## A search among crystals that contain oxygen for a chosen effective hole mass

The task is to identify, from 14 crystals that contain oxygen, a crystal whose effective hole mass equals 2.22 mₑ within 0.07 mₑ. I proceed candidate by candidate, calculating the effective hole mass with revPBE in FLEUR. I did not relax the structures with the method used for the properties but beforehand, with PBEsol. The following table summarises the minimum direct gap of each candidate, taken from calculations carried out earlier.

| candidate | minimum direct gap (eV) |
|---|---|
| Cu4SO (P-43m) | 1.171 |
| Ag4SO (P-43m) | 0.895 |
| HfTiPb2O6 (P4/mmm) | 1.698 |
| YNbO4 (P-4m2) | 2.169 |
| Au4SO (P-43m) | 1.167 |
| GeSnCO (R3m) | 1.650 |
| ZrTiPb2O6 (P4/mmm) | 1.704 |
| TiO2 (I4_1/amd) | 2.499 |
| Mg3Sn2O5 (I4/mmm) | 1.326 |
| HfSiSn2O8 (Cmmm) | 2.338 |
| BaTiPbO4 (I4mm) | 2.091 |
| ScAl2InO6 (P-3m1) | 3.262 |
| Li2TaNbO6 (R-3) | 3.070 |
| ZnCdSn2O6 (R3) | 1.467 |

For crystals that contain oxygen, previous results indicate that the effective hole mass is mostly larger when the minimum direct gap is larger. This tells me which candidate to take next. The search starts with ZnCdSn2O6. Its effective hole mass is 2.52 mₑ. The result is above the target. Moving to a smaller minimum direct gap, I took Cu4SO, at 1.171 eV, which gives 0.36 mₑ. A straight line through the last two results puts the target at a minimum direct gap of about 1.426 eV. Of the remaining candidates, Mg3Sn2O5 comes nearest, at 1.326 eV, and it gives 0.91 mₑ. The search therefore ends without a match. Taken together with the rule I followed in choosing candidates, the results so far place the wanted crystal at a minimum direct gap between 1.326 eV and 1.467 eV, yet none of the candidates I have not tried falls in that interval. The nearest result came from ZnCdSn2O6, at 2.52 mₑ.